### Finding the strain along [0001] under uniaxial stress at which NaYPd10 (P6/mmm) reaches a given volume per atom

For NaYPd10 (P6/mmm), the strain along [0001] under uniaxial stress was sought at which the volume per atom equalled 17.33 Å³ to within 0.01 Å³. The runs used PBEsol in VASP. Only the settings -1.6, -0.8, 0, +0.8 and +1.6 % were available for the runs.

The first run, at 0 %, gave 17.22 Å³. The current value was too low, and stretching a crystal usually gives it more volume. Accordingly, +0.8 % was chosen as the next setting. Its run gave 17.27 Å³. A straight line through the last two runs reached the target at about +1.76 %. The nearest setting available was +1.6 %, which gave 17.33 Å³. The result lay close enough to the target of 17.33 Å³, so the search stopped here.